**Finding the strain along [0001] under uniaxial stress that brings Si4SnC5 (P3m1) to a chosen volume per atom**

This search asks which strain along [0001] under uniaxial stress gives Si4SnC5 (P3m1) a volume per atom of 11.50 Å³, to within 0.02 Å³. Each step is a GFN1-xTB calculation in tblite. We can compute the crystal only at -2, -1, 0, +1 and +2 %.

At 0 %, the calculation returns 11.66 Å³.

The value so far is too high. Since stretching a crystal usually gives it more volume, the next run moves to -2 %, which gives 11.50 Å³.

That is within the tolerance, so the search stops here.